We sought the thickness of a film with (001) faces at which the density of states near the Fermi level of MgAl2Cu (Cmcm) reaches 0.51 states/eV per atom, within 0.02 states/eV per atom, using PBE calculations in CP2K. Prior to these calculations, all structures were relaxed with PBEsol. Only the settings 3.5, 7.1, 10.6 and 14.2 Å are accessible in the present set of runs.

The first run, at 10.6 Å, gives 0.41 states/eV per atom. Being too low, the result alone does not indicate the way to go, so we tried 14.2 Å next and obtained 0.35 states/eV per atom. Going in the opposite direction, to 7.1 Å, gives 0.50 states/eV per atom. Since this result is within the tolerance, no further runs were needed. In total, the search took three runs.

In the following table, the runs are collected in the order in which they were carried out.

| thickness (Å) | DOS within 0.2 eV of the Fermi level (states/eV per atom) |
|---|---|
| 10.6 | 0.41 |
| 14.2 | 0.35 |
| 7.1 | 0.50 |